Finding the strain along [010] under uniaxial stress that gives CoSb2 (Pnnm) a target mean nearest-neighbour distance

The aim was a mean nearest-neighbour distance of 2.5010 Å for CoSb2 (Pnnm), to within 0.0010 Å, by adjusting the strain along [010] under uniaxial stress. The calculations used PBEsol in VASP. Runs are possible at -1, 0, +1 and +2 % and at no other settings.

At 0 %, the calculation gives 2.5155 Å.

At this point the result is too high. It is known that stretching a crystal usually moves its atoms apart, so the search moves to −1 %. This gives 2.5010 Å. This agrees with 2.5010 Å within the tolerance, so no further runs are needed.